Identification of a crystal of prescribed gap between filled and empty levels among point defects in crystals that contain germanium

A gap between filled and empty levels of 1.602 eV, to within 0.200 eV, is sought among 13 point defects in crystals that contain germanium. One candidate at a time is calculated with HISS in the unnamed plane-wave code. Values of the change in volume per atom are available for all candidates from earlier calculations. They are set out in the following table.

| candidate | crystal structure | defect | change in volume (%) |
|---|---|---|---|
| CaGe2O5 | P-1 | 10% Se | 8.7 |
| GeO2 | rutile | 12.5% Se | 3.1 |
| ZnGeAs2 | I-42d | Si-doped, cell of 40 atoms | -0.5 |
| Cu2HgGeS4 | Pmn2_1 | Cd-doped, cell of 32 atoms | 0.0 |
| CdAg2GeTe4 | I-42m | Sn-doped, cell of 32 atoms | 1.3 |
| ZnGeO3 | Pnma | S-doped, cell of 40 atoms | 3.7 |
| CaTiGeO5 | C2/c | P-doped, cell of 32 atoms | 4.4 |
| Ag2HgGeTe3S | Cm | Se-doped, cell of 32 atoms | 0.8 |
| ZnGeSb2 | I-42d | Cd-doped, cell of 32 atoms | 1.3 |
| La2MgGeO6 | R-3 | Sb-doped, cell of 70 atoms | 2.2 |
| SiGe9 | I-4 | Sn-doped, cell of 40 atoms | 1.5 |
| MgGeO3 | R-3 | 16.7% S | 21.3 |
| Mg2GeO4 | spinel | Cd-doped, cell of 56 atoms | 1.6 |

Among point defects in crystals that contain germanium, those with a larger change in volume per atom have mostly been found to have a larger gap between filled and empty levels as well. The choice is guided accordingly.

The search is begun with S-doped ZnGeO3, for which 4.411 eV is obtained.

As the value lies above the target, Si-doped ZnGeAs2 is selected, having a smaller change in volume per atom of -0.5 %. It gives 1.602 eV.

The search is ended here, since this crystal is the one sought. It was found after two runs.